Among 8 crystals of space group Amm2 that contain platinum, we looked for one with a shear modulus of 59 GPa, allowing 1 GPa, and evaluated the candidates one by one with SevenNet-l3i5 in SevenNet.

From earlier calculations, the candidates have the following values of volume per atom.

```
candidate	volume per atom (Å³)
Ni3Pt2RuSi3	12.614
NiPd3Pt2Si3	14.102
Ni4Pt2Si3	12.889
Pd4Pt2Si2Ge	15.033
Ni2Pd3PtSi3	13.416
Co2NiPt	12.166
MnFeNi9Pt	11.349
Fe6Co2NiPt3	12.695
```

Earlier results for crystals of space group Amm2 that contain platinum show that those with a larger volume per atom mostly have a lower shear modulus, which guides the choice among these candidates.

The search began with Ni3Pt2RuSi3, with a result of 55 GPa. Since the result is too low, we chose Co2NiPt, whose volume per atom is smaller at 12.166 Å³, and obtained 59 GPa. The result falls within the tolerance, so this is the crystal the search was looking for.